The aim is to find, among 11 crystals of space group P3m1, a crystal whose maximum zone-centre phonon frequency without LO shift is 1125.77 cm⁻¹ within 6.00 cm⁻¹. Each candidate is calculated in turn with PET-MAD-S 1.6+D3(BJ) in UPET.

The mean atomic mass of each candidate is already known:

```
candidate   mean atomic mass (u)
YAgS2                         65
Sn4Te3SeS4                    89
TiAsCl                        53
SrGaSiH                       47
Ge4SeS7                       49
Al2InAsP2                     51
Al4Se3S                       47
TiSnS4                        49
Cd2TeS                        96
HfSn3SeS7                     70
Hf3Se2S4                      91
```

The choice rests on earlier results for crystals of space group P3m1, in which a higher mean atomic mass mostly comes with a lower maximum zone-centre phonon frequency without LO shift.

1. Calculated first, Al2InAsP2 gives a maximum zone-centre phonon frequency without LO shift of 438.12 cm⁻¹.
2. The value falls short, so the next candidate has a lower mean atomic mass: SrGaSiH (47 u), giving 1122.78 cm⁻¹.

This crystal is the one that was looked for, so the search ends here.